# Finding the biaxial strain in the (110) plane at which Sc2AlN3 (I4/mmm) has a given mean nearest-neighbour distance

Find the biaxial strain in the (110) plane for which the mean nearest-neighbour distance of Sc2AlN3 (I4/mmm) equals 2.12 Å, within 0.01 Å. The calculations use PBE and run in VASP 6.6.1. The allowed settings are -2.4, -1.2, 0, +1.2 and +2.4 %. We cannot run a calculation at any other setting.

The first setting is 0 %. The value there is 2.10 Å.

The value so far is too low. We know that stretching a crystal usually moves its atoms apart. So the next setting is +1.2 %, on the side this points to. It gives 2.12 Å.

This is within the tolerance, so the search ends.